To determine the pressure at which PbTe (rock salt) attains a mean nearest-neighbour distance of 3.2434 Å, within 0.0020 Å, a series of r2SCAN calculations was carried out in VASP. Calculations are available only at 0, 0.5, 1 and 2 GPa, so the search is confined to these settings.

The search begins at 0.5 GPa, where the value is 3.2543 Å. Because pressure usually brings the atoms closer together, a result that is too high points to the side of the range where 2 GPa lies, and the run at that setting gave 3.2208 Å. A linear estimate based on the two most recent runs places the target near 0.99 GPa, so the next calculation is made at 1 GPa, the closest available setting. It yields 3.2425 Å. That result falls within the tolerance, which brought the search to an end.